Which of 8 crystals that contain zinc has a volume per atom of 9.93 Å³, within 0.60 Å³? We calculate the volume per atom with MACE-MPA-0+D3(BJ) in MACE 0.3.16, one candidate at a time.

For every candidate the mean atomic mass is already known. The table gives it.

```
candidate   structure  mean atomic mass (u)
Sc4ZnAs4S         R3m                 57.70
ZnGe3O7            C2                 35.93
HfZnCdGeO6         R3                 52.49
Zn3CdSe4        P-43m                 78.05
HfZnAl2N4          Pm                 44.23
MgZnH4O4         C2/m                 15.77
MgZnCd2S4        P3m1                 55.34
ZnCdSnO4         Pmma                 51.50
```

Among crystals that contain zinc, a higher mean atomic mass mostly goes with a larger volume per atom, as earlier results show. The search uses this relation to choose its candidates.

The search starts with MgZnCd2S4. Its volume per atom is 23.07 Å³. We are above the target and move to MgZnH4O4, whose mean atomic mass of 15.77 u is lower. This gives 8.08 Å³. Since the result falls short of the target, the next candidate has a higher mean atomic mass. We take HfZnAl2N4 (44.23 u) and find 11.89 Å³. Drawing a straight line through the two latest results, we expect the target at a mean atomic mass of roughly 29.59 u. ZnGe3O7, with 35.93 u, lies nearest among the rest. It yields 11.36 Å³. After four runs, the search ends without a match. The results so far, together with the rule that guides the search, place the wanted crystal at a mean atomic mass between 15.77 u and 35.93 u, but none of the untried candidates falls in that range. The closest result belongs to ZnGe3O7, at 11.36 Å³.